# Searching crystals of space group R3m for a target Young's modulus

One candidate at a time, calculations with PET-OMat-S in UPET determine the Young's modulus until one of 10 crystals of space group R3m gives 236.1 GPa within 10.0 GPa. Earlier calculations give the volume per atom of each candidate, as the following table lists.

```
candidate       volume per atom (Å³)
TiMoCN                         10.08
In5Bi2Sb3                      38.04
ZnAl4As4Se                     23.58
TaAlW5Mo                       16.20
Zn8TeSe7                       24.35
Ga4In4Bi3SbAs4                 31.10
YGaN2                          15.19
ZrHfN2                         15.07
HfTaNb2C4                      11.62
Zn7Te5Se2                      27.86
```

For crystals of space group R3m, earlier results link a larger volume per atom to a lower Young's modulus in most cases. The choice of the next candidate follows this trend.

Starting with TiMoCN, the search obtains 353.9 GPa. Since the value lies above the target, the search picks TaAlW5Mo, whose volume per atom of 16.20 Å³ is larger. It gives 242.4 GPa. This crystal meets the target of 236.1 GPa, so no further candidate follows.